This search asks which biaxial strain in the (10-10) plane gives GaS (R-3m) a density of 3.87 g/cm³, within 0.01 g/cm³. The calculations are done with rev-vdW-DF2 in VASP. Runs can be done at -2, -1, 0, +1 and +2 %, but not at any setting in between or beyond.

The search begins at −2 %, with a result of 4.00 g/cm³. The current result is too high. Given that stretching a crystal usually lowers its density, the setting 0 % is the sensible next step, and it yields 3.87 g/cm³. This result is close enough, so no further runs are needed.